# Adjusting pressure to reach a set volume per atom in Y2C (R-3m)

This search looked for the pressure that brought the volume per atom of Y2C (R-3m) to 21.46 Å³, with a tolerance of 0.09 Å³, using PBEsol in VASP 6.6.1. The set of settings at which runs could be made was restricted to 0, 1.5, 3, 4.5 and 6 GPa.

A first calculation was made at 0 GPa. The result was 22.28 Å³.

Because pressure lowers the volume per atom, a result that was too high indicated which side to search next. The workflow ran 1.5 GPa and obtained 21.76 Å³.

The last two runs, joined by a straight line, pointed to about 2.4 GPa. At 3 GPa, the closest available setting, the result was 21.30 Å³.

The workflow stopped without success. Neither 1.5 GPa nor 3 GPa, adjacent among the available settings, gave a result within the tolerance, although the target of 21.46 Å³ lay between them. 3 GPa was the closer, giving 21.30 Å³. A linear estimate put the matching setting at about 2.5 GPa.

The table below lists every run described above, in the order in which it was carried out.

| pressure (GPa) | volume per atom (Å³) |
|---|---|
| 0 | 22.28 |
| 1.5 | 21.76 |
| 3 | 21.30 |